# Screening crystals that contain magnesium for a target minimum direct gap

Target minimum direct gap 0.8 eV, tolerance 0.1 eV, among 11 crystals that contain magnesium. Calculations one candidate at a time, rSCAN in GPAW.

Candidates and their volume per atom from prior calculations:

| candidate | structure | volume per atom (Å³) |
|---|---|---|
| MgTe2 | Pa-3 | 29.61 |
| Ba2MgWO6 | Fm-3m | 13.39 |
| MgO | wurtzite | 11.76 |
| MgZn2Se3 | P3m1 | 23.79 |
| MgZn2Pb3Te6 | P3m1 | 37.27 |
| MgZnS2 | P3m1 | 21.02 |
| MgCdS2 | P3m1 | 23.94 |
| MgO | CsCl type | 9.02 |
| MgO | P4_2/mnm | 12.32 |
| MgZnSe2 | P3m1 | 24.43 |
| MgZnO2 | P3m1 | 11.78 |

Earlier results for crystals that contain magnesium show that a larger volume per atom mostly goes with a smaller minimum direct gap. This guides the choice of the next candidate. First run on MgO (P4_2/mnm): 4.2 eV. Since the value is above the target, MgTe2 follows, with its larger volume per atom of 29.61 Å³. It gives 1.4 eV. The result is too high. The next candidate is MgZn2Pb3Te6, with a larger volume per atom of 37.27 Å³. It gives 0.9 eV. That matches the target within tolerance. The search ends with this crystal.